# Adjusting the biaxial strain in the (001) plane to bring Sn4Te2Se3S2O (Pm) to a target density

Aim: find the biaxial strain in the (001) plane at which Sn4Te2Se3S2O (Pm) has a density of 5.55 g/cm³ (tolerance 0.01 g/cm³). Method: r2SCAN+rVV10, run in VASP. Calculations are limited to the settings 0, +0.8, +1.6 and +2.4 %.

Starting at 0 % gives 5.68 g/cm³. As the value is too high and stretching a crystal usually lowers its density, the search moves to +0.8 %. This gives 5.63 g/cm³. A straight line through the last two runs reaches the target at about +2.08 %. Nearest available setting is +2.4 %, which gives 5.54 g/cm³. This is close enough to 5.55 g/cm³, so the search ends here, after three runs.